The question was which biaxial strain in the (0001) plane brings the maximum zone-centre phonon frequency without LO shift of GaAlN2 (P3m1) to 695 cm⁻¹, give or take 1 cm⁻¹. I answered it with PBEsol runs in VASP. Keep in mind that the settings are limited to -1, -0.5, 0, +0.5 and +1 %.

The first run, at 0 %, gave 700 cm⁻¹. That is too high. One run doesn't tell which way to go, so I ran a second one at +1 %. It gave 692 cm⁻¹. Drawing a straight line through the last two points gives about +0.62 %. The closest I could run was +0.5 %, which gave 696 cm⁻¹. This lies within the tolerance of the target. The search took three runs.